The band gap was to come to 0.58 eV, within 0.10 eV, for one of 10 crystals of four elements. The candidates were calculated singly with LDA in GPAW. The candidates, with their mean nearest-neighbour distance from earlier calculations, were as follows.

```
candidate     structure  mean nearest-neighbour distance (Å)
Al2InAs2P          Imm2                               2.4060
SrZnSbF          P4/nmm                               2.5677
Sc2GeTe2Se2        Imm2                               2.6701
Ba2HfTiO6         Fm-3m                               2.1533
Al3GaTe2Se2        P3m1                               2.5078
Mg2SnPBr3        P4/mmm                               2.7541
Al3Ga2In3As8         Pm                               2.4696
CeZrS2O2            R3m                               2.3286
ZrHfGe2O8           I-4                               1.8341
InSbTeSe2           R3m                               2.7892
```

For crystals of four elements, a larger mean nearest-neighbour distance had mostly gone with a smaller band gap in earlier results, and this was used to decide which candidate to try. The first candidate was ZrHfGe2O8, with a band gap of 4.04 eV. The result was too high. Next came SrZnSbF, with a larger mean nearest-neighbour distance of 2.5677 Å, which gave 0.00 eV. From the last two results, a linear estimate placed the target near a mean nearest-neighbour distance of 2.4624 Å. The candidate closest to this, Al3Ga2In3As8 with 2.4696 Å, gave 0.59 eV. This crystal met the target within the tolerance, so the search ended here.